ScAl2GaN4 (P3m1): in-plane stress against biaxial strain in the (0001) plane

We look for the biaxial strain in the (0001) plane at which ScAl2GaN4 (P3m1) has an in-plane stress of -5.3 GPa. A deviation of up to 0.5 GPa is accepted. Each run is a PBEsol calculation with VASP. Runs can be done at -1.5, -0.75, +0.75 and +1.5 % and nowhere else. Any answer has to come from one of these settings.

At -0.75 %, the first calculation gives -2.7 GPa. So far the result is too high. From physics, more stretching needs more tensile stress. The next setting is chosen on the side this points to. -1.5 % gives -5.6 GPa. This meets the target. At -1.5 %, the value is -5.6 GPa, after two runs in total.